Among 10 crystals that contain lead, one with a formation energy of -1.92 eV/atom (within 0.09 eV/atom) is sought. Candidates are calculated one after the other with MACE-MPA-0 in MACE.

Earlier calculations provide volume per atom for all candidates, as summarised below.

| candidate | volume per atom (Å³) |
|---|---|
| ZnPbO2 (P3_121) | 16.37 |
| Li2MgPb (P6_3/mmc) | 22.72 |
| SrPbO3 (Cmcm) | 15.00 |
| GeSn3Pb4 (P-43m) | 37.36 |
| Cd3PbTe4 (Pm-3m) | 30.63 |
| LaNbPb2O6 (Fm-3m) | 16.31 |
| ZrHfSnPbO6 (F-43m) | 14.53 |
| HfNbPb2O6 (Pmm2) | 14.46 |
| CaPbSe2 (R-3m) | 28.52 |
| Cs2Pb2Br3Cl3 (P-4m2) | 40.81 |

Since earlier results for crystals that contain lead show that a higher formation energy is mostly found together with a larger volume per atom, the candidates were chosen accordingly.

The search begins with Cd3PbTe4. Its formation energy comes out as -0.32 eV/atom. As the result is above the target, HfNbPb2O6 was chosen next for its smaller volume per atom (14.46 Å³). This gives -2.40 eV/atom. A straight line through the last two results puts the target at a volume per atom of about 18.19 Å³. Of the remaining candidates, ZnPbO2 comes nearest (16.37 Å³), and it gives -1.26 eV/atom. The linear estimate based on the last two points gives a volume per atom of about 15.26 Å³. Among the candidates not yet calculated, SrPbO3 is closest at 15.00 Å³. It gives -1.87 eV/atom. This crystal is thus the one that was sought, found after four runs.